Identifying which of the films with (110) faces meets a set ionisation energy

This search looked for a crystal among 13 films with (110) faces whose ionisation energy was 7.305 eV to within 0.200 eV. Each candidate was calculated separately with HSE06@PBE in GPAW. All structures used here had been relaxed beforehand with PBE. For each candidate, band gap was available from earlier calculations and is shown here.

| candidate | crystal structure | film | band gap (eV) |
|---|---|---|---|
| NaCl(110) | rock salt | 16.1 Å | 5.61 |
| Ga3SbP2(110) | – | 12 Å, Sb at the surface | 0.80 |
| SiC(110) | zinc blende | 7.8 Å, H-capped | 3.04 |
| SiO2(110) | C222_1 | 13.1 Å | 3.46 |
| GeSnO4(110) | I4_1md | 7.0 Å | 3.12 |
| Ca3BN3(110) | P4/mmm | 7.6 Å | 1.86 |
| SnS2(110) | I-42d | 15.2 Å | 2.49 |
| SnSeS(110) | Imma | 13.5 Å | 1.21 |
| BaSe(110) | rock salt | 4.7 Å | 3.24 |
| Cs2HgO2(110) | I4/mmm | 12.8 Å | 3.54 |
| NbN(110) | I4_1md | 7.2 Å | 0.45 |
| RbAu(110) | CsCl type | 8.9 Å | 1.22 |
| LiPN2(110) | I-42d | 8.1 Å | 4.38 |

For films with (110) faces, earlier results indicated that ionisation energy mostly rose with band gap, with a larger band gap giving a higher ionisation energy. Candidates were chosen accordingly.

1. The first candidate was LiPN2(110), with an ionisation energy of 7.038 eV.
2. Since the last result fell short of the target, NaCl(110) was tried next, as its band gap of 5.61 eV was larger. It gave 7.311 eV.

This crystal met the tolerance, and the search ended with it. In total, two runs were made.